This protocol describes a search for the strain along [0001] under uniaxial stress at which the volume per atom of La2O3 (P-3m1) equals 16.757 Å³ within 0.010 Å³. All runs use LAK in VASP. No settings other than -3.6, -2.4, -1.2 and 0 % can be used for a run.

We begin with 0 %, which yields 16.955 Å³. Known from physics: stretching a crystal usually gives it more volume. With the current value too high, the search moves to -1.2 % and obtains 16.852 Å³. Drawing a straight line through the last two results, we expect the target near -2.3 %. The closest setting we can use is -2.4 %. It gives 16.755 Å³. The target is reached within the tolerance after three runs, and the search is complete.

The following table summarises the runs in the sequence in which they were performed.

| strain (%) | volume per atom (Å³) |
|---|---|
| 0 | 16.955 |
| -1.2 | 16.852 |
| -2.4 | 16.755 |